### Matching a required minimum direct gap of Si11Ge (Cm) through the biaxial strain in the (001) plane

For Si11Ge (Cm), the biaxial strain in the (001) plane was varied to bring the minimum direct gap to 0.97 eV, within 0.02 eV. Each run was an r2SCAN calculation in GPAW 26.7.0. For the geometry, structures that had previously been relaxed with PBE were used. The only settings at which runs could be carried out were 0, +1.2, +2.4 and +3.6 %.

I started at +1.2 %, which gave 1.13 eV. The value was above the target. Since one run could not show the direction, a second run was made at +2.4 %, which gave 0.96 eV. This result was close enough to the target of 0.97 eV, and the search was stopped after two runs. By interpolating between the runs, I estimated that exactly 0.97 eV would be reached at about +2.33 %.